## Minimum direct gap of BN (Fmm2) as a function of biaxial strain in the (010) plane

The biaxial strain in the (010) plane at which the minimum direct gap of BN (Fmm2) equals 5.37 eV, to within 0.02 eV, is found by calculations in VASP with r2SCAN+rVV10. Admissible settings: -2.4, -1.2, 0, +1.2 and +2.4 %. No intermediate values can be computed.

A first calculation at 0 % returns 5.18 eV. The value lies below the target. With only one run, the direction is unknown, so +2.4 % is tried next. It yields 4.99 eV. A straight line through the last two runs reaches the target at about −2.4 %. The nearest available setting is −2.4 %, which gives 5.38 eV. The tolerance is met, so no further run is needed.